# Which of the crystals that contain gallium has the wanted band gap

Which of 12 crystals that contain gallium gives a band gap of 0.81 eV? We accept results within 0.06 eV. Calculations use vdW-DF-C09 in SIESTA 5.4.2, one candidate at a time.

Each candidate comes with a known mean atomic mass, shown here.

| candidate | mean atomic mass (u) |
|---|---|
| GaBAs2 (R3m) | 58 |
| GaCl (R-3m) | 53 |
| Sc2GaN3 (P-3m1) | 34 |
| GaP (zinc blende) | 50 |
| Ga2Te3 (R-3m) | 104 |
| GaBi (rock salt) | 139 |
| GaHgSe2 (R-3m) | 107 |
| GaBP2 (P3m1) | 36 |
| LaGaO3 (cubic perovskite) | 51 |
| Ga6AsP5 (P3m1) | 54 |
| Ga8SbAs2P5 (R3m) | 62 |
| GaSb (R-3m) | 96 |

The choice is guided by earlier results for crystals that contain gallium. They show that a higher mean atomic mass mostly comes with a smaller band gap. Candidate 1 is GaSb. It gives 0.00 eV. Too low. We move to a lower mean atomic mass and try Ga8SbAs2P5 (62 u). The result is 0.00 eV. Since the value is too low, we look for a lower mean atomic mass. GaBP2 has 36 u. It gives 0.32 eV. This is too low. So we pick a crystal with a lower mean atomic mass: Sc2GaN3, at 34 u. It gives 0.77 eV. The result is close enough to the target. So this crystal is the one we wanted.